## Density of states near the Fermi level as a selection criterion within crystals of space group P-6m2

The question here is which of 9 crystals of space group P-6m2 has a density of states near the Fermi level of 0.479 states/eV per atom, within 0.020 states/eV per atom. The density of states near the Fermi level was calculated with TPSS in VASP, for one candidate at a time. The crystal structures used here had been relaxed beforehand with PBEsol.

For all candidates, the mean atomic mass is already known. The values are given in the following table.

| candidate | mean atomic mass (u) |
|---|---|
| Co2GeP | 55 |
| CoRu5 | 94 |
| Ni2GeP | 55 |
| PtRu3 | 125 |
| BaLu2Zr | 145 |
| CrFeB4 | 25 |
| ScTaCO | 63 |
| ScTaGeO | 79 |
| NbMoN2 | 54 |

In earlier results for crystals of space group P-6m2, the mean atomic mass and the density of states near the Fermi level mostly rise together, so that a higher mean atomic mass goes with a higher density of states near the Fermi level. We use this to pick candidates.

We started with PtRu3, which gives 1.045 states/eV per atom. Too high a value calls for a lower mean atomic mass. The next candidate is Co2GeP, at 55 u, and it gives 0.570 states/eV per atom. A linear estimate from the last two results places the target near a mean atomic mass of 42 u. The closest remaining candidate is NbMoN2, at 54 u, which gives 0.474 states/eV per atom. This crystal satisfies the target of 0.479 states/eV per atom, which ends the search.